**Biaxial strain in the (001) plane and the minimum direct gap of MgMn2Se3 (Cmcm)**

At which biaxial strain in the (001) plane does MgMn2Se3 (Cmcm) reach a minimum direct gap of 0.61 eV, to within 0.02 eV? This is settled by PBEsol calculations run in CP2K 2026.2. For the structures, a prior PBE relaxation was used. We can run at -1.5, 0, +1.5 and +3 %, with nothing in between.

Run 1, at 0 %, comes out at 0.72 eV. Above target so far. To find out which way to go, the next run is at -1.5 % and gives 0.61 eV. Close enough to 0.61 eV. Done after two runs.